The pressure required for a chosen density in Li2WSnO6 (P4/m)

The task is to find the pressure that puts the density of Li2WSnO6 (P4/m) at 6.469 g/cm³, with a tolerance of 0.020 g/cm³. We calculate with PET-OMAD-S, using UPET. The available settings are 0, 2.5, 5 and 10 GPa. There are no runs at any other setting.

The first calculation, at 0 GPa, yields 6.087 g/cm³. We know that pressure raises the density. With the current value too low, that points to 5 GPa, and the run there gives 6.288 g/cm³. A linear estimate from the last two runs gives about 9.5 GPa. The closest available setting is 10 GPa, and it gives 6.466 g/cm³. That meets the target of 6.469 g/cm³ within the tolerance, which ends the search.